Our goal is a crystal with a substitution energy of 2.128 eV, within 0.070 eV, among 9 zinc-doped crystals. With PBE in VASP, we calculate one candidate at a time until we find one. Earlier calculations already give the distance to the site's neighbours for each candidate, as listed in the following table.

\begin{tabular}{lrrr}
\hline
candidate & crystal structure & defect & mean distance to neighbours (Å) \\
\hline
GaIn3N4 & P-43m & Zn-doped, cell of 32 atoms & 2.078 \\
MgHgPtSi & P6\_3mc & Zn-doped, cell of 32 atoms & 2.827 \\
AlRh & CsCl type & Zn-doped, cell of 32 atoms & 2.625 \\
Al2Ir & P4/mmm & Zn-doped, cell of 24 atoms & 2.808 \\
GaInCu2O4 & P-3m1 & Zn-doped, cell of 32 atoms & 2.174 \\
Al10WMo & P312 & Zn-doped, cell of 36 atoms & 2.796 \\
FeCo & CsCl type & Zn-doped, cell of 32 atoms & 2.510 \\
Mg2Cd & Cmcm & Zn-doped, cell of 36 atoms & 3.103 \\
AlGaIn2N4 & I-4 & Zn-doped, cell of 32 atoms & 2.049 \\
\hline
\end{tabular}

Among zinc-doped crystals, earlier results show that the substitution energy is mostly lower when the distance to the site's neighbours is larger, which gives us a sensible order in which to test the candidates. We start with Zn-doped AlRh, whose substitution energy comes out as 0.847 eV. The result lies below the target. Following the rule of thumb, we pick a crystal whose distance to the site's neighbours is smaller, namely Zn-doped GaInCu2O4 (2.174 Å), and obtain 1.382 eV. That falls short of the target, so we move to Zn-doped AlGaIn2N4, which has a smaller distance to the site's neighbours of 2.049 Å. The calculation gives 2.399 eV. A straight line through the last two results puts the target at a distance to the site's neighbours of about 2.082 Å. Of the candidates left, Zn-doped GaIn3N4 is closest, at 2.078 Å. It gives 2.080 eV. The search among the crystals is complete, since this one meets the target of 2.128 eV.